### Locating a chosen volume per atom within crystals of space group Cmmm

I looked for a crystal among 11 crystals of space group Cmmm with a volume per atom of 16.1 Å³, within 0.7 Å³, calculating the volume per atom for one candidate at a time with PBE in GPAW 26.7.0.

The mean atomic mass of each candidate is already known and is listed in the following table.

| candidate | mean atomic mass (u) |
|---|---|
| CeAu4Si2 | 141 |
| NiCu3 | 62 |
| SnPb3Se2S2 | 120 |
| AlW | 105 |
| MoGeO4 | 39 |
| GeSnSe4 | 85 |
| Ba3ZrSn2O9 | 59 |
| SiTeO4 | 37 |
| GeTeO4 | 44 |
| TaAl2 | 78 |
| Sn | 119 |

To choose among the candidates, I relied on earlier results for crystals of space group Cmmm: in these, the volume per atom is mostly larger where the mean atomic mass is higher.

Starting with SnPb3Se2S2, I obtain 28.0 Å³. Because this is too high, I picked NiCu3 next, with a lower mean atomic mass (62 u). The calculation yields 11.7 Å³. A straight line through the last two results puts the target at a mean atomic mass of about 78 u. Of the remaining candidates, TaAl2 comes nearest (78 u), and it gives 16.2 Å³. That is within the tolerance of the target, and I stopped the search at this crystal.